Among 8 crystals of three elements, we look for one whose Young's modulus is 162 GPa, allowing 5 GPa. Each candidate's Young's modulus is calculated in turn using PBE in VASP. The following table gives the mean nearest-neighbour distance of every candidate, as found in earlier calculations.

```json
[
  {"candidate": "LuSbO4 (P2_12_12)", "mean nearest-neighbour distance (Å)": 2.030},
  {"candidate": "KSrI3 (P4/mbm)", "mean nearest-neighbour distance (Å)": 3.367},
  {"candidate": "HfSiC2 (P-4m2)", "mean nearest-neighbour distance (Å)": 2.005},
  {"candidate": "Ti3PtS8 (R-3m)", "mean nearest-neighbour distance (Å)": 2.426},
  {"candidate": "TiGa2Ag (Heusler)", "mean nearest-neighbour distance (Å)": 2.793},
  {"candidate": "CdZnS2 (P-4m2)", "mean nearest-neighbour distance (Å)": 2.422},
  {"candidate": "Ni2HgSi (P4/mmm)", "mean nearest-neighbour distance (Å)": 2.501},
  {"candidate": "MgSnO3 (R-3)", "mean nearest-neighbour distance (Å)": 2.064}
]
```

Among crystals of three elements, a larger mean nearest-neighbour distance has mostly gone together with a lower Young's modulus in earlier results. This trend, which we apply only within crystals of three elements, guides our choice.

The search starts with TiGa2Ag, for which the result is 41 GPa.

That is too low, so the next candidate should have a smaller mean nearest-neighbour distance: LuSbO4, with 2.030 Å, which gives 161 GPa.

This crystal satisfies the target of 162 GPa, which ends the search.